The question here is at which strain along [111] under uniaxial stress the mean nearest-neighbour distance of ScN (rock salt) reaches 2.2634 Å, within 0.0010 Å. We answer it with MACE-MPA-0 calculations in MACE 0.3.16. You can choose from -2, -1, 0, +1 and +2 %. Other settings cannot be run.

We start at -2 % and get 2.2482 Å.

The result so far is too low. Since stretching a crystal usually moves its atoms apart, the next run moves to -1 %, which gives 2.2530 Å.

Drawing a straight line through the last two points puts the target near +1.2 %. We run at +1 %, the closest setting we can use, and get 2.2637 Å.

The result falls within the tolerance, which completes the search.